### Finding the pressure at which ZrWO5 (I4mm) reaches a target mean nearest-neighbour distance

The task is to bring the mean nearest-neighbour distance of ZrWO5 (I4mm) to 1.818 Å, within 0.003 Å, by changing the pressure. Each run is a PBEsol calculation in VASP. Only a fixed set of settings can be used. These are 0, 5, 10, 15 and 20 GPa.

We begin with 0 GPa and obtain 1.872 Å. The last run gives a value that is too high. The next setting follows from the fact that pressure usually brings the atoms closer together. It is 5 GPa, and it gives 1.853 Å.

We draw a straight line through the last two results. It meets the target near 14.2 GPa. We run at 15 GPa, the closest setting, and get 1.829 Å. A linear estimate puts the target at about 19.6 GPa. We choose the nearest setting, 20 GPa. The run gives 1.820 Å. That is within the tolerance, so the search stops here.